Which of 12 crystals of space group I4/mmm has a basal-plane phonon-limited resistivity at 300 K of 14.85 μΩ cm, within 0.60 μΩ cm? The basal-plane phonon-limited resistivity at 300 K is calculated for one candidate at a time, with PBEsol in the unnamed plane-wave code. From earlier calculations, we already have the Drude plasma energy for each candidate:

| candidate | Drude plasma energy (eV) |
|---|---|
| VMo2 | 7.42 |
| CaCo2Ge2 | 3.76 |
| W2Mo3 | 8.04 |
| NbMo2 | 7.46 |
| LaCo2B2 | 3.92 |
| TaNb2 | 8.33 |
| NbRe2 | 8.03 |
| TiTaAl2 | 4.98 |
| Al3Ru2 | 4.31 |
| Nb2Mo3 | 7.33 |
| Ti2GaCu | 4.91 |
| Hf3C2N | 5.68 |

For crystals of space group I4/mmm, earlier results help. When the Drude plasma energy is higher, the basal-plane phonon-limited resistivity at 300 K is mostly lower. The choice follows this trend.

First up: Nb2Mo3, with a basal-plane phonon-limited resistivity at 300 K of 4.67 μΩ cm. That is too low. So a crystal with a lower Drude plasma energy comes next: Ti2GaCu, whose Drude plasma energy is 4.91 eV. It gives 19.49 μΩ cm. Draw a straight line through the last two results. It reaches the target near a Drude plasma energy of 5.67 eV. The closest remaining candidate is Hf3C2N (5.68 eV), which gives 12.18 μΩ cm. The linear estimate is a Drude plasma energy of about 5.40 eV. Nearest among the rest is TiTaAl2, with 4.98 eV. Its result is 18.70 μΩ cm. Summary of the search: four runs in total, and no crystal found. Judging by the results and the guiding rule, the wanted Drude plasma energy lies between 4.98 eV and 5.68 eV. No untried candidate has a value in this interval. Nearest was Hf3C2N, with 12.18 μΩ cm.